**YNiSb (half-Heusler): adjusting biaxial strain in the (001) plane to reach a given band gap**

At what biaxial strain in the (001) plane does the band gap of YNiSb (half-Heusler) reach 0.173 eV, within 0.008 eV? We answer this with revTPSS calculations in VASP 6.6.1. The geometries used here come from an earlier relaxation with PBEsol. The settings open to us are limited to -3.6, -2.4, -1.2 and 0 %.

At -1.2 % the result is 0.221 eV.

That is too high, and one run does not show which way to go, so we tried -3.6 % next, which gives 0.149 eV.

The last two points, joined by a straight line, meet the target at about -2.8 %. We used -2.4 %, the nearest setting, which gives 0.187 eV.

The search ends without a match. The results for -3.6 % and -2.4 %, which are neighbours, bracket 0.173 eV, yet both fall outside the tolerance. -2.4 % comes closest with 0.187 eV. Linear interpolation puts the target at about -2.8 %.